The question is at which biaxial strain in the (001) plane the mean nearest-neighbour distance of In4SbAs2P (Cm) reaches 2.6025 Å, to within 0.0010 Å. Calculations with CP2K at the revPBE+D3(BJ) level are used to answer it. Calculations are, however, available only at -2.25, -1.5, -0.75 and 0 %, so the answer must be drawn from these settings alone.

At 0 %, the calculation yields 2.6152 Å.

-1.5 % is the setting taken next. The reasoning is straightforward: the value is at present too high, and stretching a crystal usually moves its atoms apart. At -1.5 % the calculation gives 2.6020 Å. The target of 2.6025 Å is thereby met to within the tolerance, and the search stops here.